This part of the report searches 14 crystals of space group Amm2 that contain arsenic for one with a mean nearest-neighbour distance of 2.69 Å, within 0.02 Å, and the mean nearest-neighbour distance of each candidate is calculated in turn with PBE in VASP 6.6.1. Since the mean atomic mass is already available for every candidate, it is given in the following table.

| candidate | mean atomic mass (u) |
|---|---|
| Au8SbAs3 | 160.19 |
| GaIn3As4 | 89.23 |
| Al4Sb3As | 68.52 |
| NaAgAuAs | 100.69 |
| Ba8Pb2AsP | 134.91 |
| HfCo2RhIr3As4 | 115.96 |
| Ga4As3P | 66.83 |
| AlIn3As3P | 78.40 |
| KMg2Zn2AsO3 | 37.93 |
| In4As3P | 89.38 |
| Ga4AsP3 | 55.84 |
| Li4SiSnAs4 | 47.42 |
| Al4As3P | 45.46 |
| Rb2PdBiAs | 112.25 |

Since earlier results for crystals of space group Amm2 that contain arsenic show that a higher mean atomic mass generally comes with a larger mean nearest-neighbour distance, this was used as a guide in the search.

I started with GaIn3As4, and its mean nearest-neighbour distance comes out as 2.59 Å. The value is below the target, so the search moves to a candidate with a higher mean atomic mass. This is NaAgAuAs, whose mean atomic mass is 100.69 u, and it gives 2.70 Å. As this falls within the allowed deviation from 2.69 Å, this crystal is the one that was sought, and the search stopped here.